Question: at which biaxial strain in the (001) plane does the effective electron mass of Cs2RbTaO8 (I-42m) reach 1.10 mₑ, within 0.01 mₑ? Calculations with LDA in the unnamed plane-wave code answer it. Runs are available only at 0, +1, +2 and +3 %.

The first run is at +1 %. It gives 1.17 mₑ. The value is above the target. With one run the direction is not known, so the second run is at +3 %. Result: 1.10 mₑ. This meets the target of 1.10 mₑ. No further runs.